Setting the density of Fe6CoNi5 (P4/mmm) by biaxial strain in the (001) plane

The aim is the biaxial strain in the (001) plane at which the density of Fe6CoNi5 (P4/mmm) comes to 8.25 g/cm³, within 0.01 g/cm³. The runs use MACE-MPA-0 in MACE 0.3.16. Calculations are available only at 0, +1, +2 and +3 %.

The first run, at 0 %, gives 8.33 g/cm³. The value so far is too high. Since stretching a crystal usually lowers its density, the next run uses +2 %, which gives 8.18 g/cm³. The linear estimate from the last two runs is about +1.1 %. The closest setting available is +1 %, which gives 8.25 g/cm³. This is within the tolerance, so the search ends.

For reference, the full set of runs follows in chronological order.

```
strain (%)  density (g/cm³)
0                      8.33
2                      8.18
1                      8.25
```